**Picking a crystal with a set maximum atomic spin moment from crystals of four elements**

Calculations with PBE, run in FLEUR MaX-R8.1, are made one candidate at a time to find which of 11 crystals of four elements reaches a maximum atomic spin moment of 1.36 μB, within 0.20 μB. Earlier calculations give the density of states near the Fermi level for every candidate, as shown in the table.

<table>
<tr><th>candidate</th><th>DOS within 0.2 eV of the Fermi level (states/eV per atom)</th></tr>
<tr><td>SmYCuO4 (I4mm)</td><td>0.764</td></tr>
<tr><td>MnCoNi2B4 (Pm)</td><td>0.423</td></tr>
<tr><td>NbCrCN (P4/mmm)</td><td>0.370</td></tr>
<tr><td>GdCdHgPt (F-43m)</td><td>0.602</td></tr>
<tr><td>MnFeCoNi (Pmmm)</td><td>0.933</td></tr>
<tr><td>HfRuPb2O6 (C2/m)</td><td>0.308</td></tr>
<tr><td>MnCoNiPt (Pmmm)</td><td>1.254</td></tr>
<tr><td>FeCoNiPb (F-43m)</td><td>1.274</td></tr>
<tr><td>RbVCuN2 (P-4m2)</td><td>0.362</td></tr>
<tr><td>Fe2CoNiB2 (Fmm2)</td><td>0.927</td></tr>
<tr><td>MnNi4PdPt2 (Pmm2)</td><td>1.327</td></tr>
</table>

Within crystals of four elements, those with a higher density of states near the Fermi level have mostly shown a larger maximum atomic spin moment in earlier results, and this guides the search.

First in line is NbCrCN, with a calculated value of 2.36 μB. The result lies above the target. The next candidate therefore has a lower density of states near the Fermi level: HfRuPb2O6, at 0.308 states/eV per atom, which gives 1.24 μB. This crystal is the one that was looked for, and the search ends here.